This search asks which biaxial strain in the (001) plane gives Ge (diamond) a strain normal to the plane of −2.1 %, to within 0.2 %. Each step is a SevenNet-l3i5 calculation in SevenNet 0.13.0. Only the settings -2.4, -1.2, +1.2 and +2.4 % are available for calculation.

A first calculation at +1.2 % yields −1.1 %.
The value so far is too high. Since a crystal that is stretched in a plane usually gets thinner across it, the next run moves to +2.4 %, which gives −2.2 %.
That meets the target of −2.1 % within the tolerance, so no further runs are needed.
Interpolating between the runs, exactly −2.1 % would fall at about +2.29 %.